It was to be found which of 12 crystals that contain tantalum reaches a density of states near the Fermi level of 0.680 states/eV per atom, within 0.040 states/eV per atom. For this, the candidates were calculated one at a time with PBEsol, using Quantum ESPRESSO.

The mean nearest-neighbour distance of each candidate is known from earlier calculations and is listed below.

| candidate | structure | mean nearest-neighbour distance (Å) |
|---|---|---|
| TaCu | WC type | 2.755 |
| TaW | Fd-3m | 2.775 |
| TiTaNb2 | Heusler | 2.817 |
| TaNbIr2 | P4/mmm | 2.779 |
| TaNi6SiGe | P-6 | 2.389 |
| TaNb3N4 | C2/m | 2.148 |
| Ta2Rh | I4/mcm | 2.646 |
| Ta2NbRuN4 | Pmm2 | 2.134 |
| TaVH | Cm | 1.825 |
| TiTaGe2O6 | Fm-3m | 2.110 |
| TaSbS5 | I4mm | 2.350 |
| TaV | P2_1/m | 2.631 |

Earlier results for crystals that contain tantalum show that those with a larger mean nearest-neighbour distance mostly have a higher density of states near the Fermi level, and this was used to guide the choice of candidates.

The search was started with TaNbIr2, which gave 0.768 states/eV per atom. To bring the result down, TaCu was taken next, as its mean nearest-neighbour distance of 2.755 Å is smaller. It gave 0.625 states/eV per atom. Too low a result was obtained, and the next candidate, TaW, was picked for its larger mean nearest-neighbour distance of 2.775 Å. Its result is 0.698 states/eV per atom. This agrees with the target of 0.680 states/eV per atom within the tolerance, and the search was concluded with this crystal. In total, three runs were made.